Question: which pressure gives CuPt (R-3m) a lattice parameter a of 2.663 Å, to within 0.003 Å? Runs with the unnamed plane-wave code at the r2SCAN level settle it. The possible settings are 0, 5, 10, 15 and 20 GPa, and no others.

A first calculation at 10 GPa yields 2.686 Å. The value so far is too high. Since pressure usually shortens the lattice parameters, the next setting is 15 GPa, which gives 2.671 Å.

A linear estimate from the last two runs puts the target at about 17.7 GPa, so we run the closest setting, 20 GPa, and get 2.658 Å. No available setting reaches 2.663 Å within tolerance. It lies between the results for the neighbours 15 GPa and 20 GPa, of which 20 GPa is closer, with 2.658 Å. A straight line between them gives about 18.1 GPa.

All runs, in the order made:

| pressure (GPa) | a (Å) |
|---|---|
| 10 | 2.686 |
| 15 | 2.671 |
| 20 | 2.658 |